This section describes a search for the thickness of a film with (0001) faces that brings the band gap of SiO2 (P3_221) to 3.424 eV, with a tolerance of 0.010 eV. All runs use PBE in VASP. No setting other than 5.5, 7.4, 9.2 and 11 Å can be used in a run.

The first run is made at 9.2 Å and gives 3.596 eV. With the value too high and the direction unknown, the next run is placed at 11 Å, where 3.644 eV is found. Moving in the opposite direction, a run at 5.5 Å is made, giving 3.422 eV. With this result inside the tolerance, the search is complete after three runs.

All runs described above are listed in the table below in the order in which they were carried out.

```
thickness (Å),band gap (eV)
9.2,3.596
11,3.644
5.5,3.422
```